# Matching a target maximum zone-centre phonon frequency without LO shift within crystals of space group R3m

This search covers 10 crystals of space group R3m. The target maximum zone-centre phonon frequency without LO shift is 836.57 cm⁻¹, within 20.00 cm⁻¹. Candidates are calculated one after the other with SevenNet-l3i5 in SevenNet 0.13.0. The volume per atom of every candidate is known from earlier calculations:

```
candidate   volume per atom (Å³)
Si4PbC5                   11.868
Co2NiIrSi8                13.560
Ge2SnPb                   31.176
Ga2In3AsP4                24.814
ZrNbC                     15.838
TiSi4C5                   11.013
NiPtRu2Si8                14.815
Zn5Te4S                   27.716
AgPd2Sn                   17.374
MnFeAs2O6                 13.543
```

Earlier results for crystals of space group R3m show a trend. Those with a larger volume per atom mostly have a lower maximum zone-centre phonon frequency without LO shift. This guides the choice of candidates.

1. The search starts with Co2NiIrSi8. Result: 405.18 cm⁻¹.
2. Below the target. Next candidate: TiSi4C5, with a smaller volume per atom of 11.013 Å³. Result: 830.46 cm⁻¹.

It matches 836.57 cm⁻¹ within the tolerance. The search ends with this crystal.